**Which of the films with (010) faces has the wanted electron affinity**

Which of 13 films with (010) faces has an electron affinity of 3.99 eV, within 0.08 eV? The electron affinity is calculated with PBE in SIESTA 5.4.2, one candidate at a time.

For each candidate the band gap is already known from earlier calculations:

| candidate | crystal structure | film | band gap (eV) |
|---|---|---|---|
| ZrHfO4(010) | P2_1/m | 3.6 Å | 3.687 |
| ZnCdO2(010) | Pmc2_1 | 18.2 Å | 0.460 |
| Mg3CdO4(010) | Cm | 6.7 Å | 2.095 |
| YNbO4(010) | C2/c | 11.1 Å | 3.388 |
| La2ScInO6(010) | P2_1/c | 8.6 Å | 2.597 |
| Mg2ZnCdO4(010) | Amm2 | 16.0 Å | 0.981 |
| YAl3N4(010) | Cm | 8.2 Å | 1.996 |
| CaMgC4(010) | Cm | 7.4 Å | 2.783 |
| Ga5SbAs4(010) | Cm | 8.3 Å | 1.181 |
| GaInS3(010) | Cm | 7.6 Å | 1.578 |
| Si3GeSn2(010) | Cm | 8.2 Å, H-capped | 0.987 |
| BaGa2As2(010) | P2_1/c | 15.2 Å | 0.573 |
| BiSeI(010) | Pnma | 8.4 Å | 1.896 |

Earlier results for films with (010) faces show that those with a larger band gap mostly have a smaller electron affinity. This guides the choice.

1. The first candidate is ZrHfO4(010), with an electron affinity of 2.43 eV.
2. This is too low, so the next candidate should have a smaller band gap: GaInS3(010), with 1.578 eV. It gives 4.44 eV.
3. A straight line through the last two results puts the target at a band gap of about 2.050 eV. Among the remaining candidates, Mg3CdO4(010) comes nearest, with 2.095 eV, and gives 3.39 eV.
4. A linear estimate based on the last two results points to a band gap of about 1.800 eV. We take BiSeI(010), whose band gap of 1.896 eV is closest among those left, and get 3.77 eV.

The search therefore ends without a match. Taken together, the results so far and the rule that guided the search place the band gap of the wanted crystal between 1.578 eV and 1.896 eV, yet none of the untried candidates falls in that range. The nearest value came from BiSeI(010), at 3.77 eV. This conclusion rests on four runs.